We look for the share of Sn replaced by Si that brings the density of Sn4Se7S (C2) to 3.7 g/cm³, to within 0.1 g/cm³, with r2SCAN calculations run in VASP 6.6.1. Only 0, 25, 50, 75 and 100 % are available as settings for the runs.

We start at 25 % and obtain 4.4 g/cm³. Too high. With a single point the direction is unknown, so we try 75 %, which gives 4.0 g/cm³. Right direction, too small a step. The next run is further on, at 100 %, and gives 3.7 g/cm³. That meets the target 3.7 g/cm³ within the tolerance. Search complete after three runs.